A mean nearest-neighbour distance of 2.502 Å, within 0.020 Å, is the target for a search among 13 crystals that contain vanadium. The calculations use PW91 in GPAW, one candidate after another.

Known values of the mean atomic mass for all candidates:

| candidate | mean atomic mass (u) |
|---|---|
| TiV2Si6 (C222) | 35 |
| VF2 (rutile) | 30 |
| VCr3Si4 (R3) | 40 |
| TiVC2 (P4/mmm) | 31 |
| V2Co2SiSn (P-4m2) | 61 |
| VGe3 (Pm-3n) | 67 |
| TaVGe2 (Pmm2) | 94 |
| VAl3 (I4/mmm) | 33 |
| ZrVC2 (R-3m) | 42 |
| VPb3 (Pm-3n) | 168 |
| Zr3VC4 (Pm-3m) | 47 |
| VNi3 (I4/mmm) | 57 |
| TaVC2 (P4/mmm) | 64 |

For crystals that contain vanadium, earlier results link a higher mean atomic mass to a larger mean nearest-neighbour distance in most cases. The choice of the next candidate follows this trend. The search starts with VPb3, which gives 3.101 Å. The value is too high. With a lower mean atomic mass of 94 u, TaVGe2 is next and gives 2.647 Å. A straight line through the last two results puts the target at a mean atomic mass of about 70 u. Of the crystals left, VGe3 comes nearest (67 u) and gives 2.629 Å. To lower the result, a crystal with a lower mean atomic mass is taken: VNi3 (57 u). Its result is 2.496 Å. This is the crystal that was looked for, and the search stops here.